A target density of 5.016 g/cm³, with a tolerance of 0.010 g/cm³, is set for In2SbI (P6_3mc). The required biaxial strain in the (0001) plane is located by calculations with PBE+D3(BJ) in VASP. Only the settings -1, 0, +1 and +2 % are available for runs.

The initial calculation is performed at 0 % and yields 4.952 g/cm³.

Because stretching a crystal usually lowers its density, and the value so far is too low, the search was moved to -1 %. A value of 5.021 g/cm³ was found. The tolerance is met, and the search is concluded after two runs.